A wanted elastic constant C11 among crystals with the half-Heusler structure

One candidate at a time, LDA calculations in Quantum ESPRESSO 7.5 give the elastic constant C11 of 13 crystals with the half-Heusler structure until one reaches 205 GPa, within 10 GPa.

For each candidate, earlier calculations have already given the mean nearest-neighbour distance:

| candidate | mean nearest-neighbour distance (Å) |
|---|---|
| RuMoSi | 2.476 |
| NbRuSi | 2.520 |
| BaHF | 2.642 |
| TiPdGe | 2.526 |
| BaMgGe | 3.098 |
| CaMgGe | 2.864 |
| PtIrSi | 2.419 |
| LiAlSi | 2.529 |
| CoPtSi | 2.340 |
| ScNiAs | 2.469 |
| VRuSi | 2.432 |
| RuWSi | 2.485 |
| ZrPtGe | 2.636 |

In earlier results on crystals with the half-Heusler structure, mean nearest-neighbour distances and elastic constants C11 mostly move in opposite directions: a larger mean nearest-neighbour distance, a lower elastic constant C11. That guides the choice.

1. CoPtSi comes first, with an elastic constant C11 of 401 GPa.
2. Above target, so BaHF is chosen for its larger mean nearest-neighbour distance of 2.642 Å. It yields 79 GPa.
3. Joining the last two results by a straight line points to a mean nearest-neighbour distance of roughly 2.524 Å. TiPdGe lies nearest with 2.526 Å and yields 208 GPa.

With this result, the crystal sought is identified.